Calculations with rev-vdW-DF2 in VASP are used to search 11 crystals of four elements for one with a mean nearest-neighbour distance of 1.76 Å, within 0.03 Å. Only one candidate is calculated at a time. The search is guided by the mean atomic mass, which is known for each candidate and given in the table below.

| candidate | structure | mean atomic mass (u) |
|---|---|---|
| HfPtTeSe3 | Pm | 123.01 |
| FeReSe2S2 | P3m1 | 77.35 |
| Li2MgCuF6 | P4/mmm | 21.57 |
| SnPbSeS | Pm | 109.24 |
| In2GeBi2Te7 | P-3m1 | 134.45 |
| GaAuIN | R3m | 101.90 |
| Zr2TeSeS2 | P2/m | 75.52 |
| MnNiI2Cl2 | Cm | 73.06 |
| TaWTe2Se2 | P3m1 | 129.66 |
| Ga2B2SbN3 | Pmm2 | 40.61 |
| ScCuH2F2 | R3m | 24.75 |

Earlier results for crystals of four elements show a tendency for a higher mean atomic mass to go with a larger mean nearest-neighbour distance, and this tendency guides the search. For TaWTe2Se2, taken first, the mean nearest-neighbour distance comes out as 2.64 Å. Since the result exceeds the target, the next candidate should have a lower mean atomic mass. Ga2B2SbN3 is chosen (40.61 u), and 1.75 Å is obtained. This result is within the tolerance of the target, so the search among the crystals is complete.